Aim: to find the share of Ga replaced by In at which the lattice parameter c of AlGa2As2P (Pm) reaches 9.9169 Å, within 0.0300 Å. Method: PBEsol calculations in VASP. No setting other than 0, 25, 50, 75 and 100 % can be used in the runs.

Starting at 0 %, the calculation yields 9.6830 Å. Since the result at the extreme setting was already too low, the search continues on the one remaining side with 50 %, which gives 9.9352 Å. At 50 %, with 9.9352 Å, the target is met. The search took two runs. Exactly 9.9169 Å would, by interpolation, correspond to about 46.4 %.